The task is to pick from 13 crystals of space group Pmn2_1 one whose transverse speed of sound is 3.4 km/s, to within 0.1 km/s. I run MACE-MPA-0 calculations in MACE for one candidate after another.

For each candidate I already know the mean nearest-neighbour distance from earlier calculations:

```
candidate   mean nearest-neighbour distance (Å)
NiCuPdSn                                 2.6696
TiSiO4                                   1.8430
OsTeSe                                   2.5335
TiNiSiGe                                 2.4566
GaInSb2                                  2.7253
Ti2CoAuGe2                               2.5085
NiCuAuSn                                 2.6851
MoSiGe                                   2.5606
In2PCl                                   2.5666
Nb2MnCrP2                                2.3935
NbIr2MoSi2                               2.4599
HfNiGe2                                  2.4770
IrRuSi2                                  2.4415
```

In earlier results for crystals of space group Pmn2_1, the transverse speed of sound is mostly lower when the mean nearest-neighbour distance is larger. This tells me which candidate to try.

My first choice is NiCuPdSn, which gives 2.1 km/s. The result is below the target. Next I try TiNiSiGe, whose mean nearest-neighbour distance is smaller (2.4566 Å), and obtain 2.8 km/s. Since that falls short, I pick Nb2MnCrP2, with the smaller mean nearest-neighbour distance of 2.3935 Å. Its result is 3.6 km/s. The straight line through the last two results crosses the target at a mean nearest-neighbour distance of about 2.4093 Å. I therefore calculate IrRuSi2 (2.4415 Å), which gives 3.4 km/s. This crystal is the answer, and I need no further candidates.